Which of 9 crystals that contain calcium has a minimum optical phonon frequency of 78.29 cm⁻¹, within 2.00 cm⁻¹? I calculate the minimum optical phonon frequency with PET-OMAD-S in UPET 0.3.1, one candidate at a time. For all candidates, the mean atomic mass is known in advance:

```
candidate   structure  mean atomic mass (u)
CaGa2P2      P6_3/mmc                 48.29
CaMgTe4        P2_1/c                 95.80
CaMgO2           R-3m                 24.10
CaSn2Sb2        P-3m1                104.20
CaMg2Sb2        P-3m1                 66.44
Ca2GaIn          Amm2                 66.17
CaLi3GaTe4      P-43m                 71.22
Ca2SnSb          Amm2                 80.16
SrCaCd4As4       C2/m                 87.70
```

Earlier results for crystals that contain calcium show that those with a higher mean atomic mass mostly have a lower minimum optical phonon frequency. I used this to choose among the candidates.

Starting with SrCaCd4As4, I obtain a minimum optical phonon frequency of 44.82 cm⁻¹. That is too low, so I take a crystal with a lower mean atomic mass next: CaLi3GaTe4, with 71.22 u. It gives 52.52 cm⁻¹. The last result falls short, so I turn to Ca2GaIn, whose mean atomic mass of 66.17 u is lower. This gives 84.42 cm⁻¹. A linear estimate gives a mean atomic mass of about 67.14 u. The nearest remaining candidate is CaMg2Sb2 with 66.44 u, and its result is 77.16 cm⁻¹. With this result, the search is complete. This is the crystal I was after.